Out of 11 crystals with the cubic Laves structure, one with a maximum zone-centre phonon frequency without LO shift of 323.99 cm⁻¹ is wanted, within 6.00 cm⁻¹. The maximum zone-centre phonon frequency without LO shift of each candidate is calculated separately, with r2SCAN in VASP 6.6.1.

The table below lists the volume per atom of every candidate, taken from earlier calculations.

| candidate | volume per atom (Å³) |
|---|---|
| SrIr2 | 19.095 |
| YIr2 | 17.918 |
| MgCu2 | 14.047 |
| Au2Pb | 21.696 |
| LaAl2 | 22.349 |
| ScNi2 | 13.418 |
| SrPt2 | 19.988 |
| CaPt2 | 18.726 |
| SrRh2 | 19.026 |
| ScAl2 | 17.968 |
| ZrIr2 | 16.843 |

Earlier results for crystals with the cubic Laves structure show that those with a larger volume per atom mostly have a lower maximum zone-centre phonon frequency without LO shift. This guides the choice of candidates.

The first candidate is LaAl2, and its maximum zone-centre phonon frequency without LO shift comes out at 314.58 cm⁻¹. Since the value is too low, the next choice is Au2Pb, with a smaller volume per atom of 21.696 Å³. The result is 173.74 cm⁻¹. The result for Au2Pb moved away from the target, against the rule of thumb, so the volume per atom does not settle the matter on its own. The search continues. Since the value is too low, the next choice is ZrIr2, with a smaller volume per atom of 16.843 Å³. The result is 255.43 cm⁻¹. That is too low. A candidate with a smaller volume per atom is needed, so MgCu2 (14.047 Å³) comes next and gives 310.22 cm⁻¹. The result is below the target. We therefore move to a crystal with a smaller volume per atom, namely ScNi2 (13.418 Å³), which gives 327.82 cm⁻¹. The result lies within the tolerance, which makes this the crystal the search set out to find.